We seek the biaxial strain in the (0001) plane at which the minimum direct gap of Zn2Cd2Te3Se (R3m) equals 0.46 eV to within 0.01 eV. The calculations use PBE as implemented in VASP. Runs are limited to -3.6, -2.4, -1.2 and 0 %, and no intermediate settings are available.

Starting at -2.4 %, we obtain 0.39 eV. Because this is below the target and one run cannot show the trend, a second run at -3.6 % is needed. It yields 0.33 eV. The last two results define a straight line that meets the target at about -1.0 %. At -1.2 %, the nearest setting available, the value is 0.43 eV. A straight line through the last two runs reaches the target at about -0.5 %. The nearest available setting is 0 %, which gives 0.46 eV. With this, the target of 0.46 eV is met within the tolerance, and the search stops here.

The following table collects all of these runs in the sequence in which they were performed.

```
strain (%)  minimum direct gap (eV)
-2.4                           0.39
-3.6                           0.33
-1.2                           0.43
0                              0.46
```